**Selecting a crystal from crystals that contain indium by its band gap**

This search looks among 11 crystals that contain indium for one whose band gap equals 1.105 eV, within 0.090 eV. Candidates are calculated one after the other with G0W0@PBE in VASP. The crystal structures used here were relaxed beforehand with PBE. The mean atomic mass of each candidate is already known and is listed below.

```
candidate,structure,mean atomic mass (u)
AlGaIn2S6,P-6m2,52
Ti2InNi2P,R3m,60
Sc2AlInN4,P-4m2,36
VInO4,Cmmm,38
Al2GaInN4,I-4,37
InBN2,Cm,38
Y2InN3,P-3m1,56
AlIn3O6,R3,47
InAlN2,P-6m2,42
AlGaIn2O6,R3,42
AlGaIn2As2P2,Pmm2,67
```

For crystals that contain indium, earlier results indicate that the band gap is mostly smaller where the mean atomic mass is higher. The search uses this to decide which candidate to try. The search begins with InBN2, which gives 1.480 eV. Because the value is too high, the search turns to InAlN2, which has a higher mean atomic mass (42 u). The calculation gives 1.451 eV. The last result exceeds the target, so AlIn3O6 is calculated next, with a higher mean atomic mass of 47 u. It gives 2.814 eV. The calculation for AlIn3O6 did not follow the rule of thumb and moved away from the target. This means the mean atomic mass does not account for everything, and further candidates are tried. To bring the value down, the next candidate should have a higher mean atomic mass. The choice is AlGaIn2As2P2, at 67 u, which gives 1.090 eV. The search is complete after four runs, because this crystal matches the target within the tolerance.